**Looking through crystals that contain lead for a given bulk modulus**

We look among 9 crystals that contain lead for one with a bulk modulus of 87.13 GPa, within 4.00 GPa. The bulk modulus is calculated with r2SCAN in the unnamed plane-wave code, one candidate after another.

Earlier calculations provide the formation energy of every candidate. These values are collected in the following table.

| candidate | structure | formation energy (eV/atom) |
|---|---|---|
| Cd3PbTe4 | Pm-3m | -0.398 |
| ZrTiPb2O6 | R3m | -2.620 |
| WMoPb2O8 | I-4 | -2.032 |
| Sr3Cu2PbO6 | P-1 | -1.972 |
| Cd5PbS6 | C2/m | -0.733 |
| PbTe | rock salt | -0.513 |
| In3Pb | Cmmm | 0.000 |
| NbPbO3 | cubic perovskite | -2.171 |
| Lu3PbS4 | Pm-3m | -1.586 |

Among crystals that contain lead, a higher formation energy mostly goes with a lower bulk modulus, as earlier results show. This tells us which candidates to try first.

Our first calculation is for NbPbO3, and the result is 194.96 GPa.

To bring the value down, the next candidate is In3Pb, with a higher formation energy, namely 0.000 eV/atom. Its result is 41.96 GPa.

A straight line through the last two results puts the target at a formation energy of about -0.641 eV/atom. Of the candidates left, Cd5PbS6 comes nearest, at -0.733 eV/atom, and it gives 75.57 GPa.

Since the value is too low, we choose Lu3PbS4, which has a lower formation energy of -1.586 eV/atom. The calculation yields 89.61 GPa.

This is close enough to the target of 87.13 GPa, so this is the crystal we set out to find.